We sought to identify which of 10 crystals of three elements has a density of states near the Fermi level of 0.417 states/eV per atom, to within 0.020 states/eV per atom, by calculating the density of states near the Fermi level of one candidate at a time with WC in PySCF. All calculations were carried out on structures relaxed beforehand with r2SCAN.

For each candidate the mean atomic mass is already available, and the values are listed below.

```
candidate                   mean atomic mass (u)
La2Ag3Pt3 (Amm2)                          148.33
PdIrGe (P4/nmm)                           123.76
CsGaCl3 (cubic perovskite)                 61.80
TiWSi2 (Pmm2)                              71.97
La2BiTe (I4_1/amd)                        153.60
Ga2PN (P3m1)                               46.11
ZnPbS2 (P4mm)                              84.17
Cd3Te2Se (P-3m1)                          111.90
CuRhMo2 (P4mm)                             89.59
AlBSb2 (R3m)                               70.33
```

The selection relied on a trend seen in earlier results for crystals of three elements, in which a higher mean atomic mass usually accompanies a higher density of states near the Fermi level.

We began with La2BiTe, for which the density of states near the Fermi level was calculated to be 0.457 states/eV per atom.

Since the value was too high, La2Ag3Pt3 was calculated next, its mean atomic mass of 148.33 u being lower. The result was 0.485 states/eV per atom.

The calculation for La2Ag3Pt3 moved the result in the wrong direction, showing that other factors besides the mean atomic mass play a part. The search went on. To lower the value, a candidate with a lower mean atomic mass was selected. PdIrGe, with 123.76 u, gave 0.656 states/eV per atom.

PdIrGe did not follow the expected trend and moved the result away from the target. Since the mean atomic mass evidently does not account for everything, further candidates were calculated. With the result above the target, the search moved to ZnPbS2, whose mean atomic mass is lower at 84.17 u, and obtained 0.151 states/eV per atom.

Joining the last two results by a straight line gives a mean atomic mass of approximately 105.02 u for the target. The candidate nearest to this, Cd3Te2Se (111.90 u), returned 0.417 states/eV per atom.

This crystal thus satisfies the target of 0.417 states/eV per atom and concludes the search.